Calculations with PET-OMAD-S in UPET 0.3.1 are used to search 9 crystals that contain oxygen for one with a heat capacity at 300 K of 21.3 J/(K·mol of atoms), within 0.2 J/(K·mol of atoms). Only one candidate is calculated at a time.

The mean nearest-neighbour distance of each candidate is known from earlier calculations and is listed in the table below.

```
candidate,structure,mean nearest-neighbour distance (Å)
Zn2CdO3,I-4m2,2.0105
Sr3CaO4,Pm-3m,2.5233
Ca2CuO3,Immm,2.0345
Al2O3,Cmc2_1,1.7323
AlGaO3,R3c,1.8856
GaAuO2,P6_3/mmc,2.0166
BeSO4,I-4,1.5043
CdSnO3,R-3,2.0921
ZnO,rock salt,2.1337
```

The selection is guided by earlier results for crystals that contain oxygen, in which a larger mean nearest-neighbour distance mostly accompanies a higher heat capacity at 300 K.

The search is begun with ZnO, for which 22.5 J/(K·mol of atoms) is obtained.

Since the result exceeds the target, the next candidate should have a smaller mean nearest-neighbour distance. Zn2CdO3 is chosen (2.0105 Å), and 20.7 J/(K·mol of atoms) is obtained.

Drawing a straight line through the two most recent results places the target near a mean nearest-neighbour distance of 2.0516 Å. The candidate closest to this is Ca2CuO3 (2.0345 Å), which yields 21.4 J/(K·mol of atoms).

The search is concluded here, as this crystal gives the required value.